The aim is to find which of 15 crystals of space group P-4m2 has a minimum direct gap of 1.50 eV, to within 0.10 eV. The minimum direct gap is calculated with PBE0 in VASP, one candidate at a time. The geometries were taken from an earlier relaxation with PBEsol.

Known values of mean atomic mass for the candidates are as follows.

| candidate | mean atomic mass (u) |
|---|---|
| GaAlSb2 | 85.1 |
| ZnCdSe2 | 83.9 |
| Ga3InN4 | 47.5 |
| B2SbAs | 54.6 |
| LaNbO4 | 49.3 |
| KTiCuN2 | 35.7 |
| MgHgS2 | 72.3 |
| GaInP2 | 61.6 |
| ZrTiS4 | 44.6 |
| YScN2 | 40.5 |
| YTaO4 | 55.6 |
| Ga3InSb4 | 101.4 |
| NaTiCuN2 | 32.5 |
| ScTaO4 | 48.3 |
| GaInSb2 | 107.0 |

Earlier results for crystals of space group P-4m2 show that those with a higher mean atomic mass mostly have a smaller minimum direct gap. This trend, which holds for crystals of space group P-4m2, guides the choice of candidates.

Beginning with LaNbO4, the result is 4.17 eV.

The value is too high. A crystal with a higher mean atomic mass is taken next, Ga3InSb4 (101.4 u), and gives 1.39 eV.

Since the result falls short of the target, GaAlSb2 is chosen next for its lower mean atomic mass of 85.1 u. Its value is 1.91 eV.

The search ends here without a result. By the rule applied and the data gathered, the mean atomic mass of the wanted crystal ought to lie between 85.1 u and 101.4 u. No remaining candidate has a value in this window. The closest approach was 1.39 eV, for Ga3InSb4.